### Screening crystals of space group I-42m for a given band gap

Which of 11 crystals of space group I-42m has a band gap of 2.643 eV, within 0.100 eV? To answer this, candidates are calculated one after another using PBEsol in VASP.

The formation energy of each candidate is known from earlier calculations and is listed below.

```
candidate,formation energy (eV/atom)
In4AsP3,-0.1993
CaMgTi2O6,-3.0618
Be2GaCuS4,-0.8339
CaSc2ZrO6,-3.2645
Al3GaS4,-0.4867
ZrTl2NiTe4,-0.2743
Mn2AlAgO4,-1.5700
In4SbP3,-0.1451
BaCaSn2O6,-2.2937
Cu2HgSnS4,-0.3330
Hf3SnO8,-3.1477
```

The choice is guided by earlier results for crystals of space group I-42m, in which a higher formation energy usually accompanies a smaller band gap.

The search starts with CaMgTi2O6, which gives 2.313 eV. The result lies below the target. The next choice, CaSc2ZrO6, has a lower formation energy of −3.2645 eV/atom and gives 2.668 eV. This is the crystal that was sought, and the search ends here.